Among 12 crystals that contain antimony, we look for a volume per atom of 11.8 Å³ within 0.7 Å³, computing each candidate with PBE+U in VASP 6.6.1. Each candidate comes with a known mean atomic mass, as listed here:

| candidate | structure | mean atomic mass (u) |
|---|---|---|
| LuV2SbO8 | I-4m2 | 43.88 |
| NiSb2O4 | P4_2/mbc | 52.32 |
| NaNi2SbO4 | P4/nmm | 40.77 |
| Mn3Cu2SbO8 | R-3m | 38.69 |
| Gd2Zn3Be3Sb3 | P-62m | 82.09 |
| SrMn2Sb2O7 | R32 | 46.08 |
| Fe3SbO4F3 | R32 | 37.30 |
| Gd4GeSb7 | P1 | 129.50 |
| Mn5Co2SbO12 | C2/m | 35.32 |
| Gd9W4Sb | P6_3/mmc | 162.31 |
| Na3Ni2SbO6 | C2/m | 33.68 |
| Li4Ni3SbO8 | R-3m | 28.35 |

Earlier results for crystals that contain antimony show that those with a higher mean atomic mass mostly have a larger volume per atom. This guides the choice of the next candidate.

For Gd2Zn3Be3Sb3, the first candidate, we obtain a volume per atom of 19.9 Å³. This is too high, so we take a crystal with a lower mean atomic mass next: Li4Ni3SbO8, whose mean atomic mass is 28.35 u. It gives 9.4 Å³. A linear estimate from the last two results places the target near a mean atomic mass of 40.63 u. We take NaNi2SbO4, the closest remaining candidate at 40.77 u, and obtain 15.2 Å³. A straight line through the last two results puts the target at a mean atomic mass of about 33.49 u. Among the remaining candidates Na3Ni2SbO6 comes nearest (33.68 u), and it gives 11.2 Å³. The result lies within the tolerance. We take this crystal as the answer and end the search.